This search looks for a crystal with a volume per atom of 36.0 Å³, within 0.5 Å³, among 10 crystals that contain caesium. Each candidate is calculated separately with PBEsol as implemented in GPAW.

The candidates and their known mean atomic mass are listed below.

| candidate | structure | mean atomic mass (u) |
|---|---|---|
| Cs2TeI6 | Fm-3m | 128.31 |
| Cs2AuAsBr6 | Fm-3m | 101.71 |
| Cs2PbSe3 | C2/m | 118.32 |
| CsVBr3 | P6_3/mmc | 84.71 |
| CsNaF2 | R-3m | 48.47 |
| CsGaTe2 | C2/c | 114.46 |
| Cs2YAsSe | P-6m2 | 101.72 |
| Cs2NaBr3 | P-3m1 | 88.09 |
| Cs2Te | P6_3/mmc | 131.14 |
| CsRbSnI6 | P4_2/mmc | 122.05 |

The selection relies on a trend seen in earlier results for crystals that contain caesium: a higher mean atomic mass mostly accompanies a larger volume per atom.

The search begins with Cs2TeI6, which gives 43.5 Å³. This is above the target, so a crystal with a lower mean atomic mass is taken next: Cs2YAsSe, with a mean atomic mass of 101.72 u. It gives 42.5 Å³. Since the value exceeds the target, the search moves to a lower mean atomic mass and takes CsVBr3 (84.71 u). Its result is 30.8 Å³. A linear estimate from the last two results puts the target near a mean atomic mass of 92.27 u. The nearest remaining candidate is Cs2NaBr3 (88.09 u), which yields 38.9 Å³. With a target of 36.0 Å³, the search yields no match after four runs. The results and the guiding rule indicate a mean atomic mass between 84.71 u and 88.09 u for the wanted crystal, but the untried candidates all lie outside this interval. The result nearest to it was that of Cs2NaBr3, 38.9 Å³.